For Si3Ge2 (Cm), we look for the pressure that gives a mean nearest-neighbour distance of 2.415 Å (within 0.001 Å). Calculations with GFN1-xTB in tblite will tell us. Runs are possible at 0, 1, 2 and 3 GPa, and at no other setting.

Run one, at 2 GPa, gives 2.423 Å. Physics tells us that pressure usually brings the atoms closer together. The value is too high, so we step to 3 GPa. The result is 2.414 Å.

That is within the tolerance, so the search ends. Between the runs, interpolation places exactly 2.415 Å near 2.89 GPa.